For RbI (rock salt), the question was at which share of I replaced by Br its entropy at 298 K would equal 54.0 J/(K·mol of atoms), to within 0.2 J/(K·mol of atoms). Runs with PBEsol in Quantum ESPRESSO were made to answer it. The calculations were restricted to the settings 0, 25, 50, 75 and 100 %, and no other values were accessible.

The first value obtained, at 0 %, was 59.1 J/(K·mol of atoms). At the outermost setting the value was too high. This left the settings on one side only, and of these 50 % was taken next. It gave 57.7 J/(K·mol of atoms).

Continuing in the same direction as the last step, a run at 75 % gave 56.1 J/(K·mol of atoms). The last step had gone the right way but not far enough, so the next run was made further on, at 100 %. It gave 54.1 J/(K·mol of atoms). This was within the tolerance, and the search ended there.

For reference, the runs were gathered in the following table in chronological order.

```
share replaced (%)  entropy at 298 K (J/(K·mol of atoms))
0                                                    59.1
50                                                   57.7
75                                                   56.1
100                                                  54.1
```